Calculations with PBEsol in VASP are used to find the pressure at which the volume per atom of TiAlCu2 (Heusler) matches 12.9 Å³, with a tolerance of 0.1 Å³. Runs were possible at 0, 4, 8 and 16 GPa only, and the discussion below is confined to these settings.

As a starting point, the calculation at 0 GPa gives 13.2 Å³. At 4 GPa, the calculation gives 12.9 Å³. This setting was selected because the preceding value was too high and because pressure lowers the volume per atom. This lies within the tolerance, and the search therefore ends after two runs.